Search among films that contain titanium for a given net spin moment per atom

The 10 films that contain titanium considered here are calculated one at a time with WC in FLEUR, until one gives a net spin moment per atom of 0.133 μB within 0.005 μB. The crystal structures had previously been relaxed with PBEsol. The density of states near the Fermi level of each candidate is known from earlier calculations and is listed below.

```
candidate        crystal structure                     film  DOS within 0.2 eV of the Fermi level (states/eV per atom)
LuTi2Ge2Sb(100)                  –   7 Å, Lu at the surface                                                       0.82
Ti6AlPb(0001)                    –  10 Å, Al at the surface                                                       1.34
Zr3TiZnPt(100)                   –  11 Å, Ti at the surface                                                       1.28
TiVSi2(100)                      –    7 Å, V at the surface                                                       0.89
Ti6InPb(0001)                    –  10 Å, In at the surface                                                       1.32
TiAu2(001)                  I4/mmm                   12.7 Å                                                       1.03
TiVSi(001)                       –    7 Å, V at the surface                                                       1.22
Ti6SnPb(0001)                    –  10 Å, Sn at the surface                                                       1.31
Ti5Al3Rh2(110)                   –  10 Å, Rh at the surface                                                       1.01
ZrTi(111)                        –  10 Å, Ti at the surface                                                       1.63
```

In earlier results for films that contain titanium, those with a higher density of states near the Fermi level have mostly shown a larger net spin moment per atom. The search makes use of this. For Ti6InPb(0001), the first candidate, the net spin moment per atom comes out at 0.250 μB. The value lies above the target, so TiAu2(001), whose density of states near the Fermi level of 1.03 states/eV per atom is lower, is calculated next, giving 0.136 μB. The result falls within the tolerance of the target, so this is the crystal being sought.